The question here is at which pressure the lattice parameter c of CsGeI2Br (Pmmm) reaches 8.11 Å, within 0.01 Å. We answer it with PW91 calculations in VASP. The set of settings that can be run is fixed to 0, 0.5, 1 and 2 GPa.

Running at 0 GPa first, we obtain 8.19 Å. The result so far is too high. Since pressure usually shortens the lattice parameters, the next run moves to 1 GPa, which gives 8.04 Å. A straight line through the last two runs reaches the target at about 0.53 GPa. The nearest available setting is 0.5 GPa, which gives 8.11 Å. Since the value is within the tolerance, the workflow stops at this point.

Every run so far appears in the table below, in the order in which it was made.

```
pressure (GPa),c (Å)
0,8.19
1,8.04
0.5,8.11
```